Which pressure brings the mean nearest-neighbour distance of Ti3Nb2V2N7 (R3m) to 2.0850 Å, within 0.0020 Å, was established by successive r2SCAN calculations with VASP. Only the settings 0, 5, 10 and 20 GPa can be examined, as the runs are restricted to these values.

The search begins at 0 GPa, where the value is 2.1079 Å.

Because pressure usually brings the atoms closer together, a result that is too high points to the side of the range where 5 GPa lies, and the run at that setting gave 2.0965 Å.

A straight line through the last two results reaches the target at about 10.0 GPa. The nearest available setting is 10 GPa, which gives 2.0860 Å.

This is close enough to the target of 2.0850 Å, and the search ended after three runs.